## Minimum direct gap of ZnCdSe2 (P3m1) as a function of biaxial strain in the (0001) plane

For ZnCdSe2 (P3m1), we look for the biaxial strain in the (0001) plane at which the minimum direct gap equals 0.59 eV within a tolerance of 0.01 eV. The answer is found by running PBEsol calculations in GPAW 26.7.0 at several settings. Runs can be carried out at -3.6, -2.4, -1.2 and 0 % and at no other settings.

The search begins at 0 %, where the result is 0.66 eV.

The search began at one end of the settings, where the result turned out too high. Only one direction was left open after that, and the following run, at -2.4 %, gave 0.59 eV.

The result falls within the tolerance around the target 0.59 eV, which ended the search after two runs.